The task is to find the thickness of a film with (110) faces at which AlAs (zinc blende) has a surface energy of 0.865 J/m², to within 0.001 J/m². The calculations use r2SCAN in VASP. Only the settings 4, 8, 12.1 and 16.1 Å are available for runs.

Starting at 8 Å gives 0.852 J/m².

Since the value is too low and the direction is unknown, we try 16.1 Å. This gives 0.865 J/m². This falls within the tolerance. The search is complete after two runs.